Which of the crystals of space group R3 has the wanted formation energy

Problem: which of the 12 crystals of space group R3 has a formation energy of 0.36 eV/atom, to within 0.07 eV/atom? The formation energy is calculated with r2SCAN in GPAW, one candidate at a time.

From earlier calculations, the volumes per atom of the candidates are as follows.

```
candidate       volume per atom (Å³)
Si4GeSn3                       23.30
Be4CdAu3                       13.38
Si7C                           15.95
In6Ni2CuAg3Au3                 19.25
LaYAl2O6                       11.81
TiRu2BiO6                      11.77
Pd4Se3S5                       18.53
SiGe7                          20.52
CsZnAs3O6                      18.64
Nb3AlPtW3                      16.41
CsKPbH6O6                      12.13
MgBe4Au3                       13.18
```

Among crystals of space group R3, a larger volume per atom has mostly gone with a higher formation energy in earlier results, and we use this to choose. Candidate 1 is Pd4Se3S5, with a formation energy of −0.27 eV/atom. The value is too low. Moving to a larger volume per atom, SiGe7 (20.52 Å³) gives 0.19 eV/atom. Too low. We therefore take Si4GeSn3, whose volume per atom is larger (23.30 Å³), and obtain 0.31 eV/atom. That matches the target within the tolerance, and the search is complete after three runs.